The question was at which share of Pt replaced by Au the lattice parameter a of Pt2WMo (Pmm2) comes to 2.726 Å, within 0.001 Å. We answered it with MACE-MPA-0 calculations in MACE 0.3.16. The accessible settings are restricted to 0, 6.25, 12.5 and 25 %.

We started at 6.25 % and obtained 2.731 Å. Since one run alone gives no direction and the value was too high, a second run followed at 12.5 %. It yielded 2.736 Å. A linear estimate from the last two runs places the target near 0.0 %. We used the nearest available setting, 0 %, and obtained 2.726 Å. This lies within the tolerance of the target value. No further runs are needed.